### Locating a required volume per atom among crystals that contain barium

Among 16 crystals that contain barium, we seek a volume per atom of 12.0 Å³, within 0.9 Å³. Each trial is one PET-OMat-S calculation in UPET 0.3.1.

The candidates, with their known mean atomic mass:

| candidate | structure | mean atomic mass (u) |
|---|---|---|
| BaPbO3 | R3m | 78.5 |
| BaCeO2F2 | R3m | 57.9 |
| BaBiO3 | cubic perovskite | 78.9 |
| BaNaCeAsO6 | F-43m | 47.1 |
| BaV2C2 | P4mm | 52.6 |
| BaAl2SnO6 | P4/mmm | 40.6 |
| Ba3NaN | P6_3/mmc | 89.8 |
| BaGa2 | P6/mmm | 92.3 |
| BaCoCuAs2 | I-4m2 | 81.9 |
| BaLaBiCl8 | C2 | 69.9 |
| BaSr2S3 | P-3m1 | 68.1 |
| BaGe2 | I4_1/amd | 94.2 |
| Ba2ZnBiP | Ima2 | 116.0 |
| BaMg4 | I4/mmm | 46.9 |
| BaCaLi2Bi2 | P-3m1 | 101.5 |
| BaSr2Fe3O9 | P-3m1 | 41.6 |

Guide: in earlier results for crystals that contain barium, the volume per atom is mostly larger where the mean atomic mass is higher.

Candidate 1 is BaBiO3, which gives 17.4 Å³. Since the value is too high, BaSr2S3 follows, its mean atomic mass being lower at 68.1 u. It yields 29.7 Å³. The value for BaSr2S3 is further off than before, against the rule of thumb. Mean atomic mass is not all that matters, and the search continues. To bring the value down, we choose a lower mean atomic mass. BaSr2Fe3O9 has 41.6 u and gives 12.3 Å³. This is the one looked for. It agrees with 12.0 Å³ within the tolerance.